Here the task is to find which biaxial strain in the (001) plane gives AgAu2N (P4/mmm) a maximum zone-centre phonon frequency without LO shift of 552 cm⁻¹, within 3 cm⁻¹, and PBEsol calculations in VASP do the work. Now, runs can be done at -1, -0.5, 0 and +0.5 %, but not at any other setting.

First we try 0 %. That gives 512 cm⁻¹. That is too low, and from a single run we can't tell which way to move, so the second run goes at -0.5 %. It gives 531 cm⁻¹.

A straight line through the last two runs reaches the target at about -1.05 %. The nearest setting we can use is -1 %, and it gives 551 cm⁻¹. That does it: at -1 % we get 551 cm⁻¹, which meets the target of 552 cm⁻¹, after three runs.